Here we have 16 crystals that contain sodium. We want one whose band gap is 2.77 eV, give or take 0.10 eV. The runs use r2SCAN in VASP, one candidate at a time. Earlier calculations give the formation energy of each candidate. The table below lists them.

| candidate | structure | formation energy (eV/atom) |
|---|---|---|
| NaLaRu2O6 | Imm2 | −1.9801 |
| NaSrIn3P4 | P-43m | −0.4271 |
| Cs3NaH4 | Pmmm | −0.1853 |
| NaFeSb2O6 | R3 | −1.6038 |
| NaHg | Cmcm | −0.2736 |
| NaNbO3 | cubic perovskite | −2.7661 |
| Na4SrCS | P-6m2 | −0.0228 |
| KNa3In4Te8 | P422 | −0.7785 |
| Na5Sr2Bi3 | I4/mmm | −0.6618 |
| NaZn2Ge2 | I4/mmm | −0.1326 |
| NaLiMg2Pd2H6 | P-3m1 | −0.2126 |
| NaHgCl3 | cubic perovskite | −1.0841 |
| NaLaHf2O6 | Imm2 | −3.6190 |
| Na2Mg3P2S | P4/mmm | −0.6986 |
| NaScPBr | R3m | −1.4977 |
| KNaNb2O6 | R3 | −2.7991 |

For crystals that contain sodium, earlier results link formation energy and band gap. Where the formation energy is higher, the band gap is mostly smaller. This helps us pick candidates.

First we calculate Na2Mg3P2S. Its band gap is 0.00 eV. The value is below the target. Next comes KNaNb2O6, whose formation energy is lower at −2.7991 eV/atom. The result is 2.80 eV. The result is close enough to 2.77 eV, and the search stops here.